Finding the strain along [0001] under uniaxial stress that gives HfB2 (P6/mmm) a chosen density

What strain along [0001] under uniaxial stress brings the density of HfB2 (P6/mmm) to 11.15 g/cm³? We accept anything within 0.01 g/cm³ and find it with AM05 calculations in SIESTA. Keep in mind that runs are possible only at 0, +1, +2 and +3 %, and at no other setting.

First we try 0 %. The result is 11.36 g/cm³. Here the physics tells us where to go: stretching a crystal usually lowers its density. Our value is too high, so we step to +1 % and get 11.30 g/cm³.

A straight line through the two most recent points crosses the target at about +3.5 %. Running at the nearest setting, +3 %, gives 11.15 g/cm³. Close enough, so no further runs are needed.

Every run mentioned so far appears in the table below, earliest first.

```
strain (%)  density (g/cm³)
0                     11.36
1                     11.30
3                     11.15
```